### Selecting from sheets that contain sulfur a crystal of given electron affinity

Among 12 sheets that contain sulfur, we look for one whose electron affinity comes to 5.790 eV within 0.060 eV, calculating the electron affinity with LDA in Quantum ESPRESSO for one candidate after another. The geometries on which these values rest were obtained earlier by relaxation with r2SCAN+D3(BJ). The table below gives the band gap of every candidate, taken from earlier calculations.

| candidate | form | band gap (eV) |
|---|---|---|
| Hf2TiSe3S3 | single layer | 0.2 |
| WMoSe2S2 | 2 layers | 1.1 |
| WMoTe2S2 | single layer | 1.3 |
| InS | 3 layers | 1.0 |
| NbSeSBr2 | 2 layers | 1.0 |
| GaS | parallel, S over Ga | 2.0 |
| ZrS2 | 5 layers | 0.9 |
| ZrHfS4 | 2 layers | 1.0 |
| Bi2S3 | turned 180°, S over Bi | 0.7 |
| MoS2 | 5 layers | 0.9 |
| TiZnAs2S8 | 2 layers | 0.3 |
| MoSeS | single layer | 1.6 |

Earlier results for sheets that contain sulfur show that those with a larger band gap mostly have a smaller electron affinity. This guides the choice among the candidates. For the first candidate, ZrS2, the electron affinity is found to be 5.636 eV. To raise the result, a crystal with a smaller band gap is chosen, namely Bi2S3 at 0.7 eV, and it yields 5.612 eV. Contrary to the rule of thumb, Bi2S3 takes the result further from the target, which shows that the band gap is not the only factor at work. We continue the search all the same. Since the result falls short of the target, we turn to a smaller band gap and take TiZnAs2S8, with 0.3 eV, which gives 5.750 eV. This is the crystal that was sought, and the search ends here.